## Searching crystals that contain nitrogen for a target minimum direct gap

This entry looks for a minimum direct gap of 0.93 eV, to within 0.10 eV, among 10 crystals that contain nitrogen, calculating one candidate at a time with TPSS in VASP. From earlier runs, the volume per atom of each candidate is as follows.

```
candidate  structure  volume per atom (Å³)
Ca2ZnN2       I4/mmm                 16.19
AlN         wurtzite                 10.53
Al3P2N          Imm2                 16.62
LiRuN         P6_3mc                 12.70
InAlN2          R-3m                 10.62
ScInN2        Pmc2_1                 15.24
Ge3N4          Fd-3m                 10.34
Mg4ZrN4        P-43m                 13.34
BN          wurtzite                  5.97
Sn3N4          Fd-3m                 13.47
```

Previous data on crystals that contain nitrogen link a larger volume per atom to a smaller minimum direct gap in most cases, and that steers which candidate comes next. The search starts with Mg4ZrN4, whose minimum direct gap comes out at 2.81 eV. The result lies above the target, so the search moves to a larger volume per atom. Ca2ZnN2, at 16.19 Å³, gives 0.97 eV. This is the crystal we were looking for, so the search stops here.